For Mn2Sb (P4/nmm), we look for the biaxial strain in the (001) plane giving a density of 7.939 g/cm³, accepting results within 0.020 g/cm³. The calculations use SevenNet-l3i5 in SevenNet 0.13.0. No intermediate settings are available, as runs are limited to -2.4, -1.6, -0.8 and 0 %.

The search begins with a run at 0 %. The result is 7.709 g/cm³.

Because stretching a crystal usually lowers its density and the current value is too low, the workflow selects -0.8 % as the next setting. It returns 7.819 g/cm³.

Drawing a straight line through the two most recent points suggests about -1.67 %. The closest setting that can be used is -1.6 %, yielding 7.939 g/cm³.

As this falls within the tolerance, the search is complete after three runs.